The goal is to find the strain along [11-20] under uniaxial stress at which the volume per atom of LiO (P6_3/mmc) comes to 7.88 Å³, give or take 0.01 Å³. The tool for this is PET-MAD-S 1.6, run in UPET 0.3.1. The calculations could be run only at -0.5, 0, +0.5 and +1 %.

A first run at −0.5 % returns 7.85 Å³. A known effect guides the next step: stretching a crystal usually gives it more volume. The value so far is too low. So the search moves to +0.5 %. That run gives 7.91 Å³.

Following a straight line through the last two points leads to about 0.00 %. The nearest setting on offer is 0 %, and it yields 7.88 Å³. That is within the tolerance, so the search ends here.